### Target Young's modulus in crystals of space group P3m1: a candidate search

For 12 crystals of space group P3m1, the aim is to find one with a Young's modulus of 121.50 GPa (tolerance 10.00 GPa). The Young's modulus was obtained one candidate at a time, using PBEsol in VASP 6.6.1.

From earlier calculations, mean nearest-neighbour distance is available for every candidate and is given in the table below.

| candidate | mean nearest-neighbour distance (Å) |
|---|---|
| Al2BAs2P | 2.24 |
| CaMgTe2 | 2.85 |
| Ta3MoN2 | 2.14 |
| AlGa3PN3 | 1.98 |
| Ge2SnTe2Se | 2.85 |
| ScAlO3 | 1.88 |
| MgHg2Te2S | 2.64 |
| Al2GaP3 | 2.36 |
| LaYO3 | 2.31 |
| InNi2AuBi | 2.62 |
| Al4AsP3 | 2.38 |
| AlB2N3 | 1.59 |

Since earlier results for crystals of space group P3m1 show that a lower Young's modulus is mostly found together with a larger mean nearest-neighbour distance, the candidates were chosen accordingly.

1. MgHg2Te2S was calculated first and gives 35.41 GPa.
2. The value is too low. A candidate with a smaller mean nearest-neighbour distance, Al4AsP3 at 2.38 Å, was calculated next and yields 108.76 GPa.
3. A straight line through the last two results puts the target at a mean nearest-neighbour distance of about 2.33 Å. Of the remaining candidates, LaYO3 comes nearest (2.31 Å), and it gives 109.19 GPa.
4. Too low a value is obtained, so the search moves to a smaller mean nearest-neighbour distance. Al2BAs2P, at 2.24 Å, gives 129.12 GPa.

The search therefore stops here, since this is the crystal that was sought.